### Matching a required effective electron mass among crystals that contain tellurium

Which of 10 crystals that contain tellurium has an effective electron mass of 0.24 mₑ, within 0.01 mₑ? The effective electron mass is calculated with LDA in GPAW 26.7.0, one candidate at a time. Before these calculations, the structures had been relaxed with r2SCAN.

The following table lists the minimum direct gap for every candidate, taken from earlier calculations.

| candidate | minimum direct gap (eV) |
|---|---|
| Zn2CdTe3 (Cmc2_1) | 0.833 |
| ZnBeTe2 (Pmc2_1) | 1.875 |
| Li2SnTeO6 (R3) | 2.142 |
| Be5CdTe6 (P31m) | 2.297 |
| AlGaCdTe4 (I-4) | 1.383 |
| K6ZnTe4 (P6_3mc) | 1.431 |
| GaInTeSe (Ima2) | 0.497 |
| AlInCdTe4 (I-4) | 1.181 |
| Li2ZrTeO6 (R3) | 3.404 |
| CaAlInTe2S2 (C2) | 2.109 |

The search is guided by a trend seen in earlier results for crystals that contain tellurium: where the minimum direct gap is larger, the effective electron mass is mostly larger as well.

1. The calculation for Li2SnTeO6 comes first and yields 0.48 mₑ.
2. The result is too high. A crystal with a smaller minimum direct gap follows, AlInCdTe4 at 1.181 eV, and gives 0.12 mₑ.
3. A straight line through the two latest results gives about 1.501 eV for the minimum direct gap. The nearest candidate left, K6ZnTe4 at 1.431 eV, gives 0.24 mₑ.

This crystal meets the target of 0.24 mₑ within the tolerance and is the one that was looked for.